### Finding the strain along [110] under uniaxial stress at which TiGa3 (I4/mmm) reaches a given density

Using PET-OMat-S in UPET 0.3.1, we search for the strain along [110] under uniaxial stress at which the density of TiGa3 (I4/mmm) lies within 0.007 g/cm³ of 6.840 g/cm³. Runs are available only at -3, -2, -1 and 0 %, and no intermediate settings may be used.

Starting at 0 %, we find 6.709 g/cm³. At this stage the value is too low. It is known that stretching a crystal usually lowers its density, and so the setting -2 % should bring the value closer to the target. The run gives 6.800 g/cm³.

From a linear estimate through the last two runs, the target should lie near -2.9 %. The closest setting on offer is -3 %, which gives 6.845 g/cm³. This is within the tolerance of the target, so the search ends here.